### Matching a target elastic constant C13 within crystals that contain titanium

Question: which of the 11 crystals that contain titanium reaches an elastic constant C13 of 81.0 GPa, within 4.0 GPa? It is answered by calculating one candidate at a time with PET-OMat-S in UPET.

For each candidate, earlier calculations provide the volume per atom:

```
candidate   structure  volume per atom (Å³)
Zr2TiNbN4      P4/mmm                11.298
Ti3SeS2         P-6m2                15.697
Y2TiGe2        P4/mbm                21.862
Ba2HfTiO6        P4mm                14.149
CsTi2PC          P4mm                25.047
TiVPb2O6       P4/mmm                12.376
TiTaAl3Ni3        R3m                13.754
TiGeC2         P6_3mc                12.881
Ti2CoPt        P4/mmm                14.596
TiTaCuRu         P4mm                15.025
TiMo3N4         P-6m2                 9.987
```

Guide for the choice: in earlier results for crystals that contain titanium, the elastic constant C13 is mostly lower where the volume per atom is larger.

First comes TiGeC2. Its elastic constant C13 is 86.2 GPa.

Too high. Next is TiTaAl3Ni3, chosen for its larger volume per atom of 13.754 Å³, and it gives 86.3 GPa.

Contrary to expectation, the value for TiTaAl3Ni3 lies further from the target. Clearly more than volume per atom matters, so the search goes on. Since the value is too high, the search moves to a larger volume per atom. The choice is Ba2HfTiO6 (14.149 Å³), which gives 78.8 GPa.

This is the crystal that was looked for, so the search ends here.